## Pressure as a control of the elastic constant C11 in ZnPt (P4/mmm)

The aim is the pressure that brings the elastic constant C11 of ZnPt (P4/mmm) to 371.5 GPa within 3.0 GPa. The calculations use PBEsol in VASP 6.6.1. Calculations are available only at 0, 2.5, 5 and 7.5 GPa.

The calculation at 0 GPa, the starting point, gives 337.7 GPa. At the extreme setting the first result was too low, which leaves settings on one side only. The next run, at 2.5 GPa, gave 355.8 GPa. Drawing a straight line through the last two results gives about 4.7 GPa for the target. At 5 GPa, the nearest setting available, the result is 373.4 GPa. The result meets the target of 371.5 GPa within the tolerance, ending the search after three runs.